We calculate the minimum direct gap of ZnCd3Se2S2 (Cm) with PBE in the unnamed code at several values of the thickness of a film with (010) faces until it equals 1.59 eV within 0.03 eV. The search is restricted to the settings 4.2, 6.3, 8.4 and 10.4 Å.

First, at 6.3 Å, the result is 1.66 eV. This is too high. To find the direction, a second run at 10.4 Å gives 1.46 eV. The target lies between the results at 6.3 Å and 10.4 Å, so 8.4 Å comes next and gives 1.59 eV. This lies within the tolerance. Done after three runs.